To find the biaxial strain in the (0001) plane at which the band gap of Tl2SnAs2S6 (P-3) comes to 0.87 eV within 0.02 eV, we ran PBE calculations in VASP 6.6.1. Calculations could be set up at -2.4, -1.2, 0, +1.2 and +2.4 % and at no other settings.

The first run, at −2.4 %, gave 1.14 eV. After the first run at the end of the range gave too high a value, the only settings left were on one side of it. We ran −1.2 % next. The result was 1.07 eV. A straight line through the last two runs reached the target at about +2.2 %. The nearest available setting was +2.4 %, which gave 0.77 eV. A linear estimate from the last two runs gave about +1.2 %. At +1.2 %, the nearest available setting, the result was 0.88 eV. The value was within the tolerance, so we stopped after four runs.